## Selecting among crystals of space group P4/mmm by density of states near the Fermi level

To find a crystal among 9 crystals of space group P4/mmm with a density of states near the Fermi level of 0.902 states/eV per atom to within 0.030 states/eV per atom, sequential MS2 calculations were carried out in VASP. The geometries were taken from an earlier relaxation with PBEsol. The table below gives the known mean atomic mass of each candidate.

```
candidate,mean atomic mass (u)
Ti2GaAgO6,36.93
La2VCuO6,48.83
NaInO,51.27
ReMoO6,47.27
Ba2NbVO6,51.45
Nd2HgSnO6,70.38
MnFeNi6,57.87
CdRe6GeC2,132.63
Re6SiGeC2,124.20
```

Previous results on crystals of space group P4/mmm showed the mean atomic mass and the density of states near the Fermi level mostly rising together, those with a higher mean atomic mass having a higher density of states near the Fermi level. This guided the search. For ReMoO6, calculated first, the density of states near the Fermi level came out as 0.159 states/eV per atom. As the result was too low, CdRe6GeC2 followed, with a higher mean atomic mass of 132.63 u. It gave 0.906 states/eV per atom. This crystal was therefore identified as the one sought, and the search ended after two runs.